## Finding the share of In replaced by Ga that gives KIn3 (Fm-3m) a target volume per atom

The question here is at which share of In replaced by Ga the volume per atom of KIn3 (Fm-3m) reaches 27.5 Å³, within 0.3 Å³. We answer it with PBEsol calculations in Quantum ESPRESSO 7.5. Runs can be done at 0, 33.3, 66.7 and 100 %, but not at any setting in between or beyond.

The search begins at 33.3 %, with a result of 25.5 Å³.

The value is below the target, but one run alone cannot tell us which way to move. A second run at 0 % gives 27.5 Å³.

This result is close enough, so no further runs are needed.